Target work function of Si3GeC2 (I-4m2): scan over thickness of a film with (100) faces

The question was at which thickness of a film with (100) faces the work function of Si3GeC2 (I-4m2) would come to 4.577 eV, with a tolerance of 0.010 eV. Calculations with PBEsol in VASP 6.6.1 were used to answer it. Runs were limited to 4.9, 6.5, 8.1 and 9.7 Å, and the answer was sought among these settings only.

At 9.7 Å, the first calculation gave 4.502 eV. The first result, obtained at the end of the available range, was too low. Only one direction was left to search, and 8.1 Å was tried next. It gave 4.556 eV.

Since the last step had not gone far enough, the next run was at 6.5 Å. The result was 4.584 eV. With this result inside the tolerance, the search was complete after three runs.